A hunt through crystals of space group R-3 that contain oxygen for a given minimum direct gap

This search runs through 11 crystals of space group R-3 that contain oxygen, one LDA calculation in SIESTA 5.4.2 at a time, until a minimum direct gap of 4.8 eV, within 0.1 eV, turns up.

Earlier work has calculated the mean nearest-neighbour distance for all candidates. The table lists them.

```json
[
  {"candidate": "MgSiO3", "mean nearest-neighbour distance (Å)": 1.80},
  {"candidate": "RbAlC2O6", "mean nearest-neighbour distance (Å)": 1.50},
  {"candidate": "KAlC2O6", "mean nearest-neighbour distance (Å)": 1.48},
  {"candidate": "LiBiO3", "mean nearest-neighbour distance (Å)": 2.08},
  {"candidate": "HfCdO3", "mean nearest-neighbour distance (Å)": 2.06},
  {"candidate": "CsAlC2O6", "mean nearest-neighbour distance (Å)": 1.51},
  {"candidate": "KSbO3", "mean nearest-neighbour distance (Å)": 2.12},
  {"candidate": "Ba2TaBiO6", "mean nearest-neighbour distance (Å)": 2.15},
  {"candidate": "LiAlC2O6", "mean nearest-neighbour distance (Å)": 1.43},
  {"candidate": "Na2TaNbO6", "mean nearest-neighbour distance (Å)": 2.04},
  {"candidate": "Li8PbO6", "mean nearest-neighbour distance (Å)": 1.92}
]
```

For crystals of space group R-3 that contain oxygen, earlier results link the two properties in opposite directions: where the mean nearest-neighbour distance is larger, the minimum direct gap is mostly smaller. That pattern steers the search.

The first candidate is KAlC2O6, and its minimum direct gap comes out at 5.0 eV. Since the value lies above the target, we choose CsAlC2O6 for its larger mean nearest-neighbour distance, 1.51 Å. Its result is 4.7 eV. This is the crystal the search is after, found after two runs.